## Which pressure brings Sr4CdHgGe2 (R-3m) to the set mean nearest-neighbour distance

Goal: find the pressure at which the mean nearest-neighbour distance of Sr4CdHgGe2 (R-3m) reaches 3.2753 Å, within 0.0050 Å. Calculations with PBEsol in VASP 6.6.1 answer this. Calculations are available at 0, 1, 2 and 4 GPa and at no other settings.

At 0 GPa the result is 3.3320 Å. Current result too high, and pressure usually brings the atoms closer together, so the search moves to 1 GPa. Result: 3.3047 Å. Drawing a straight line through the last two results puts the target near 2.1 GPa. Next run at 2 GPa, the nearest available, gives 3.2784 Å. This is within the tolerance, so the search ends.